Among 12 films with (110) faces that contain oxygen, we look for one whose work function equals 6.5 eV, within 0.2 eV, calculating one candidate after another with PBE in the unnamed plane-wave code. Earlier calculations provide the following values of the mean nearest-neighbour distance for the candidates.

```
candidate        crystal structure                    film  mean nearest-neighbour distance (Å)
Hf3V3Se4O8(110)                  –  7 Å, Se at the surface                               2.0453
HfO2(110)                 P4_2/mnm                   3.5 Å                               2.0560
TiTaO4(110)                 I4_1md                   7.1 Å                               1.9121
SrEuO2(110)                 P4/mmm                  10.3 Å                               2.4658
MnZn2CdO4(110)                   –  9 Å, Mn at the surface                               2.1521
SrZn2CdO4(110)                   –  9 Å, Sr at the surface                               2.1751
IrWO5(110)                    Amm2                   6.8 Å                               1.8115
Cu2P2O7(110)                  C2/m                  15.6 Å                               1.6126
IrO2(110)                   rutile                   9.6 Å                               1.9713
Hf3V3S4O8(110)                   –   7 Å, S at the surface                               2.0043
HfVO4(110)                  I4_1md                   9.5 Å                               1.8874
ZnCdO2(110)                 P4/mmm                   4.6 Å                               2.1627
```

The search draws on earlier results for films with (110) faces that contain oxygen, which show that a larger mean nearest-neighbour distance mostly comes with a smaller work function. The first candidate is HfO2(110), with a work function of 5.8 eV. The result lies below the target. We move to a smaller mean nearest-neighbour distance and take IrO2(110) (1.9713 Å), which yields 6.0 eV. Joining the last two results by a straight line gives a mean nearest-neighbour distance of roughly 1.7596 Å. We take IrWO5(110) (1.8115 Å), the nearest candidate left, and obtain 6.5 eV. This meets the target of 6.5 eV, and the search stops after three runs.